This search goes through 9 crystals of two elements to find a band gap of 1.376 eV within 0.200 eV. The calculations use HSE06@PBE in GPAW, one candidate at a time. The structures were not relaxed with the method used here but with rev-vdW-DF2. The mean atomic mass of each candidate is already known and is listed below.

```json
[
  {"candidate": "SnSe", "structure": "Cmcm", "mean atomic mass (u)": 98.8},
  {"candidate": "SnS", "structure": "Pnma", "mean atomic mass (u)": 75.4},
  {"candidate": "InBr", "structure": "Cmcm", "mean atomic mass (u)": 97.4},
  {"candidate": "PbBr2", "structure": "Cmce", "mean atomic mass (u)": 122.3},
  {"candidate": "BN", "structure": "Fmm2", "mean atomic mass (u)": 12.4},
  {"candidate": "CdCl2", "structure": "R-3m", "mean atomic mass (u)": 61.1},
  {"candidate": "GaTe", "structure": "P-6m2", "mean atomic mass (u)": 98.7},
  {"candidate": "Sb2O3", "structure": "Cmcm", "mean atomic mass (u)": 58.3},
  {"candidate": "Sn5O6", "structure": "P2_1/c", "mean atomic mass (u)": 62.7}
]
```

Earlier results for crystals of two elements show that those with a higher mean atomic mass mostly have a smaller band gap. This guides the choice among the candidates.

1. The search starts with SnSe, which gives 0.539 eV.
2. The result is below the target. A lower mean atomic mass is chosen next: SnS, with 75.4 u, which gives 1.237 eV.

The crystal therefore meets the target. No further candidates were examined.